The goal is a density of 13.70 g/cm³ for TaCo2Rh (P4/mmm), give or take 0.02 g/cm³. The question is what biaxial strain in the (100) plane gets there. We use PBEsol calculations in SIESTA 5.4.2 to find out. Runs were possible at a fixed set of settings only. These were -3, -2, -1 and 0 %.

A first calculation at 0 % gives 13.31 g/cm³. The search tries -1 % next and gets 13.44 g/cm³. The reason for this choice is simple. The value was too low, and stretching a crystal usually lowers its density. A linear estimate from the last two results points to about -3.0 %. We run the closest setting, -3 %, and get 13.71 g/cm³. That is within the tolerance, and the search ends.